## The share of In replaced by Ga that brings Sc2AlInN4 (P2/m) to the wanted mean nearest-neighbour distance

At what share of In replaced by Ga does Sc2AlInN4 (P2/m) reach a mean nearest-neighbour distance of 2.186 Å, to within 0.003 Å? I run r2SCAN calculations in VASP to answer that. Keep in mind that the setup allows 0, 33.3, 66.7 and 100 % and nothing else.

My first run is at 66.7 %. It gives 2.137 Å.

The value lies below the target. To find the direction, I add a run at 0 %, which gives 2.185 Å.

That result is close enough to 2.186 Å, and the search ends after two runs.